Among 11 films that contain magnesium, we look for one whose ionisation energy equals 7.8 eV within 0.1 eV. VASP 6.6.1 calculates the ionisation energy at the revTPSS level for one candidate at a time. We relax all structures with PBE before these calculations.

Earlier calculations supply the band gap for every candidate. The table collects these values.

| candidate | crystal structure | film | band gap (eV) |
|---|---|---|---|
| MgZnO2(100) | Pmmn | 7.6 Å | 0.56 |
| MgF2(001) | rutile | 7.7 Å | 6.24 |
| MgO(001) | Pm-3n | 9.4 Å | 0.86 |
| CaMg2Bi2(11-20) | – | 10 Å, Bi at the surface | 0.77 |
| MgSnN2(11-20) | P3m1 | 8.6 Å | 0.27 |
| MgCO3(110) | Pnma | 9.4 Å | 4.13 |
| Mg4CdS5(11-20) | R3m | 4.1 Å | 3.39 |
| MgSnP2(110) | I-42d | 4.2 Å | 1.66 |
| MgScGaO4(11-20) | R3m | 8.3 Å | 3.17 |
| CaMg2BiAs(11-20) | – | 10 Å, As at the surface | 0.82 |
| Mg2SeS(11-20) | P3m1 | 10.4 Å | 3.31 |

For films that contain magnesium, earlier results link a larger band gap to a higher ionisation energy in most cases, and the search follows this trend.

The first calculation, for CaMg2BiAs(11-20), returns an ionisation energy of 3.9 eV.

That is too low, so the next candidate has a larger band gap: MgF2(001), at 6.24 eV. It gives 7.8 eV.

The result lies within the tolerance, so this is the crystal we look for, found after two runs.